Which of 11 crystals that contain silicon has a longitudinal speed of sound of 7.825 km/s, within 0.100 km/s? Candidates are calculated one by one, using PET-OMAD-S in UPET 0.3.1. Earlier calculations give the following values of volume per atom for the candidates.

| candidate | volume per atom (Å³) |
|---|---|
| SiGe2 (fluorite) | 19.1 |
| Ru3OsSi4 (Im-3m) | 12.4 |
| Mo6SiGe (Pm-3) | 14.6 |
| SiGeO4 (I-4) | 15.5 |
| Na2MoSiO6 (R-3) | 9.9 |
| SiGe3Sn2N8 (Cm) | 10.7 |
| ZrSiS (P4/nmm) | 16.6 |
| Si2Ge3Pb (Pmn2_1) | 24.2 |
| Si9SnC2 (Cm) | 16.7 |
| V10SiPbB4 (I422) | 11.7 |
| YOs2Si2 (I4/mmm) | 16.4 |

For crystals that contain silicon, previous results indicate that the longitudinal speed of sound is mostly lower where the volume per atom is larger. The choice of the next candidate follows this trend. We began with YOs2Si2, which gives 4.971 km/s. The value falls short of the target. We therefore moved to Na2MoSiO6, whose volume per atom is smaller at 9.9 Å³, and obtained 8.949 km/s. From the last two results, a linear estimate puts the target at a volume per atom of roughly 11.7 Å³. Among those left, V10SiPbB4 is nearest with 11.7 Å³. It yielded 7.307 km/s. The last two results, joined by a straight line, point to a volume per atom of about 11.1 Å³. SiGe3Sn2N8, with 10.7 Å³, is the closest remaining candidate and gives 7.782 km/s. This is the crystal sought, and the search ends after four runs.